Among 15 crystals of space group P-6m2, we look for one whose maximum zone-centre phonon frequency without LO shift comes to 379 cm⁻¹, with a tolerance of 30 cm⁻¹. We compute the maximum zone-centre phonon frequency without LO shift candidate by candidate, using r2SCAN in GPAW.

Earlier calculations supply the volume per atom for all candidates, and I list them here.

```
candidate  volume per atom (Å³)
Cd2SeS                     21.9
Y4As2Se3                   27.7
BaAlSi                     28.0
SiGe                       21.4
Sc2BeP2S                   21.3
Y4As2Te3                   31.8
SrScGeH                    21.0
TaNbP2                     15.9
Sc2BeP2Te                  24.2
BaAlGe                     28.6
BaAlPb                     33.9
BaAlSn                     32.6
Ba2TlPCl2                  35.1
CaAlSi                     22.4
Y4As2S3                    25.5
```

Earlier results show a trend for crystals of space group P-6m2. When their volume per atom is larger, their maximum zone-centre phonon frequency without LO shift is mostly lower, so I let this guide the choice. The first candidate is SrScGeH, and its maximum zone-centre phonon frequency without LO shift is 693 cm⁻¹. This is above the target, so we pick a crystal with a larger volume per atom next: BaAlGe, with a volume per atom of 28.6 Å³. It gives 343 cm⁻¹. A straight line through the last two results places the target at a volume per atom of about 27.8 Å³. Of the remaining candidates, Y4As2Se3 comes closest (27.7 Å³), and it gives 243 cm⁻¹. The rule of thumb fails for Y4As2Se3, whose result lies further from the target. Clearly the volume per atom does not tell the whole story, and the search goes on. Because the result is too low, we move to a smaller volume per atom and choose Sc2BeP2Te (24.2 Å³). Its result is 910 cm⁻¹. To bring the result down, we look for a crystal with a larger volume per atom. Y4As2S3, at 25.5 Å³, gives 376 cm⁻¹. That is close enough to 379 cm⁻¹, and the search ends with this crystal.